# Finding a target density for TiPdGe (half-Heusler) by varying the pressure

Our question is simple to state: what pressure brings the density of TiPdGe (half-Heusler) to 7.795 g/cm³, to within 0.040 g/cm³? Calculations with LDA in GPAW 26.7.0 will tell us. Runs are available at 0, 5, 10 and 20 GPa and at no other settings.

The first run, at 0 GPa, gives 7.599 g/cm³.

Our current value is too low. Because pressure raises the density, the next run uses 10 GPa, and the result is 8.023 g/cm³.

The straight line through our last two points crosses the target near 4.6 GPa. Running at 5 GPa, the closest setting, gives 7.820 g/cm³.

This lies within the tolerance, so we are done.